# Screening crystals that contain aluminium by transverse speed of sound

Which of 11 crystals that contain aluminium has a transverse speed of sound of 2.4 km/s, within 0.1 km/s? We calculated the transverse speed of sound one candidate at a time with CHGNet 0.3.0 in the chgnet package.

For each candidate the mean nearest-neighbour distance is already known from earlier calculations:

```
candidate      structure  mean nearest-neighbour distance (Å)
AlSb            wurtzite                                2.690
GaAlP2             P-4m2                                2.384
Al2Au       antifluorite                                2.622
AlPt3         Cu3Au type                                2.775
GaAlAs2            P-4m2                                2.484
Al3WMo2O12          C2/m                                1.937
Sr2VAlO6           Fm-3m                                2.076
La2AlRuO6         P4/mmm                                2.072
AlP          zinc blende                                2.387
GaAlSb2            P-4m2                                2.683
LaAl2        cubic Laves                                3.044
```

For crystals that contain aluminium, earlier results show a lower transverse speed of sound mostly where the mean nearest-neighbour distance is larger, so this trend guides the search. The search began with GaAlSb2, with a result of 1.1 km/s. Too low, so a smaller mean nearest-neighbour distance was needed next. Sr2VAlO6, with a mean nearest-neighbour distance of 2.076 Å, yields 3.8 km/s. Joining the last two results by a straight line suggests a mean nearest-neighbour distance of roughly 2.391 Å. The closest remaining candidate is AlP, at 2.387 Å, which yields 1.8 km/s. A linear estimate from the last two results points to a mean nearest-neighbour distance of about 2.294 Å. Among those left, GaAlP2 (2.384 Å) is closest, with a result of 2.4 km/s. With this the target of 2.4 km/s is met within the tolerance, and this crystal is the answer.